Which of 11 films with (100) faces has a minimum direct gap of 4.55 eV, within 0.10 eV? We calculated the minimum direct gap with PBE in VASP 6.6.1, one candidate at a time. The table below lists the mean nearest-neighbour distance of each candidate from earlier calculations.

```
candidate       crystal structure                   film  mean nearest-neighbour distance (Å)
AlIn2Sb3(100)               I-4m2                  9.2 Å                                 2.78
ZrTiO4(100)               P-42_1m                  4.8 Å                                 1.87
AlGa4P5(100)                  I-4                 17.4 Å                                 2.38
Sc5InN6(100)                 C2/m                  6.8 Å                                 2.23
Sc2GeTe4(100)               I-4m2                  8.9 Å                                 2.82
SiO2(100)                  rutile                  6.4 Å                                 1.74
SnO2(100)                  rutile                 12.1 Å                                 2.07
NaLiC2(100)                  Imm2                  4.1 Å                                 1.81
Al3Ga2As5(100)               Imm2                  6.1 Å                                 2.47
Ga2SbAsP2(100)               Imm2                  3.9 Å                                 2.39
AlGa3BP5(100)                   –  9 Å, B at the surface                                 2.19
```

We guided the choice by a trend seen in earlier results for films with (100) faces. Those with a larger mean nearest-neighbour distance mostly show a smaller minimum direct gap. The first calculation, for Al3Ga2As5(100), gives 0.63 eV. To raise the result, we chose SiO2(100), whose mean nearest-neighbour distance is smaller (1.74 Å). This gives 4.56 eV. The result is within the tolerance, so the search ends with this crystal after two runs.